Calculations with PBE in Quantum ESPRESSO are used to find the pressure at which PbZrO3 (cubic perovskite) has a lattice parameter a of 4.117 Å, to within 0.005 Å. No settings other than 0, 4, 8 and 12 GPa were considered in the runs.

Starting at 0 GPa, a value of 4.184 Å is obtained. It is known that pressure usually shortens the lattice parameters. As the current value is too high, 4 GPa is run next and gives 4.150 Å.

The target is estimated at about 7.9 GPa by a straight line through the last two points. A run at 8 GPa, the nearest available setting, gives 4.120 Å. This result lies within the tolerance, so no further runs are made.